### A target minimum direct gap among crystals that contain silicon

This search looks through 13 crystals that contain silicon for a minimum direct gap of 2.302 eV, within 0.300 eV. I ran GLLB-SC calculations in GPAW 26.7.0 for one candidate after another. Before these calculations, I relaxed all structures with PBE.

Known mean atomic mass of the candidates:

```
candidate           mean atomic mass (u)
SiGe3 (R3m)                        61.49
Si3Sn (Fmm2)                       50.74
ZrZn4Si2GeN8 (P1)                  37.10
ZnSiCl6 (R-3)                      38.27
K2BaSi4 (Ima2)                     46.84
Ti3Pt3SiGe2 (P3m1)                100.24
SiO2 (P4_12_12)                    20.03
Zr2HfSiO8 (I-4)                    43.08
FeSi (P2_13)                       41.97
Si4Ge (C2/m)                       36.99
TiSi2GeN4O2 (P1)                   26.47
SiGe (R-3m)                        50.36
Sr3SiSe (P3m1)                     73.98
```

For crystals that contain silicon, earlier results show that a higher mean atomic mass mostly goes with a smaller minimum direct gap, and I choose the next candidate on that basis.

I began with SiGe3, whose minimum direct gap I calculated as 0.452 eV. To bring the value up, I picked K2BaSi4, with a lower mean atomic mass (46.84 u), and got 2.462 eV. For K2BaSi4 I obtained 2.462 eV, which meets the target. In total I needed two runs.